Searching crystals of space group Cm that contain carbon for a target lattice parameter b

We look among 12 crystals of space group Cm that contain carbon for a lattice parameter b of 3.503 Å within 0.050 Å, calculating one candidate after another with optB88-vdW in CP2K 2026.2.

Candidates with their known mean atomic mass:

| candidate | mean atomic mass (u) |
|---|---|
| TaSi2C3 | 46 |
| Si4SnC5 | 29 |
| Si4Ge4SnC | 53 |
| GeSn2C | 81 |
| Sn5C3 | 79 |
| LaYC2I2 | 84 |
| TaNbCN | 75 |
| Si4GeSnC4 | 35 |
| Si2GeSnC2 | 45 |
| Si4Ge2SnC3 | 41 |
| Si5C3 | 22 |
| Si2GeC3 | 27 |

Guide: for crystals of space group Cm that contain carbon, earlier results show a larger lattice parameter b mostly where the mean atomic mass is higher.

The first candidate is LaYC2I2, with a lattice parameter b of 4.028 Å. Too high. Next is Si4Ge4SnC, whose mean atomic mass is lower (53 u). Result: 3.876 Å. Above the target, so a lower mean atomic mass is needed: Si4GeSnC4, at 35 u, gives 3.285 Å. Linear estimate from the last two results: mean atomic mass about 42 u. Closest remaining: Si4Ge2SnC3 at 41 u, result 3.482 Å. This is the crystal sought. The search took four runs.